Among 11 crystals of 5 elements, the one with a band gap of 0.728 eV, within 0.100 eV, is sought. The band gap is calculated with PBEsol in ABINIT for one candidate at a time.

For each candidate, the formation energy obtained in earlier calculations is shown below.

\begin{tabular}{lrr}
\hline
candidate & structure & formation energy (eV/atom) \\
\hline
CaYScTe2Se2 & P2/m & -1.6195 \\
MgCdGeSnO6 & R3 & -1.7794 \\
Zn6Be2TeSeS6 & Pm & -0.7143 \\
Cs2K3LiTeO2 & P-4m2 & -1.1346 \\
Al3Ga3Sb2As3P & Cm & -0.2919 \\
KLiTaNbO6 & C2 & -2.6276 \\
Zr2HfSi2PbO12 & C2 & -2.6111 \\
LiHfTiBiO6 & R3 & -2.6133 \\
Li4GeSn3N4O4 & P1 & -1.0425 \\
Li2H4BrClO2 & P2\_1/m & -1.4001 \\
BaSrHfTiO6 & Pmm2 & -3.3348 \\
\hline
\end{tabular}

Candidates are selected using a trend found in earlier results for crystals of 5 elements: those with a higher formation energy mostly have a smaller band gap.

As the first candidate, Zr2HfSi2PbO12 is calculated, and its band gap comes out as 2.399 eV. A higher formation energy is sought in the next candidate because the last result lies above the target. This leads to Li2H4BrClO2, with −1.4001 eV/atom, which gives 4.988 eV. Contrary to expectation, Li2H4BrClO2 gives a value further from the target. This indicates that the formation energy is not all that counts, and further candidates are considered. A higher formation energy is sought in the next candidate because the last result lies above the target. This leads to Al3Ga3Sb2As3P, with −0.2919 eV/atom, which gives 0.805 eV. This is within the tolerance around the target of 0.728 eV, so this crystal is the one sought. The search is ended after three runs.